**Finding the share of Te replaced by Se at which MgTe (wurtzite) reaches a wanted density**

We look for the share of Te replaced by Se at which MgTe (wurtzite) has a density of 3.66 g/cm³ (to within 0.02 g/cm³), using MACE-MPA-0 in MACE. Runs can be performed at 0, 16.7, 66.7, 83.3 and 100 %, but not at any intermediate setting.

The first calculation, at 16.7 %, yields 3.61 g/cm³. This is too low, and one run does not show which way to go, so we try 83.3 %, which gives 3.28 g/cm³. Drawing a straight line through the latest two points puts the target near 7 %. At 0 %, the closest setting, the result is 3.66 g/cm³. The result falls within the tolerance, and no further runs are needed.